I want the pressure at which Mg2ZnC3N6 (C2/m) has a minimum optical phonon frequency of 158 cm⁻¹, to within 1 cm⁻¹. The runs are r2SCAN calculations in the unnamed code. I can only run the calculations at 0, 4, 8 and 16 GPa.

First run at 0 GPa: 135 cm⁻¹. My first run was at one end of the range of settings, and its value came out too low. That leaves only settings on one side, so I ran 4 GPa next. It gives 144 cm⁻¹.

The linear estimate from the last two runs is about 10.2 GPa. Nearest setting available: 8 GPa. Result: 149 cm⁻¹. Drawing a straight line through the last two results, I expect the target near 15.2 GPa. I run the closest setting, 16 GPa, and get 157 cm⁻¹. Close enough to 158 cm⁻¹. I stop the search after four runs.